The question addressed here is what strain along [001] under uniaxial stress gives SiO2 (rutile) a density of 4.170 g/cm³, within 0.004 g/cm³. It is answered by a sequence of PBE calculations in Quantum ESPRESSO 7.5. Calculations are available only at the following settings: -3, -1.5, 0, +1.5 and +3 %.

The first run, at +3 %, gives 4.083 g/cm³. So far the result is too low. It is known that stretching a crystal usually lowers its density. The search therefore moves to +1.5 %, which yields 4.106 g/cm³.

Linear estimation from the two latest results suggests a setting of about -2.7 %. The nearest one available, -3 %, returns 4.171 g/cm³. This is close enough to the target of 4.170 g/cm³ to satisfy the tolerance. The search therefore ends, having required three runs.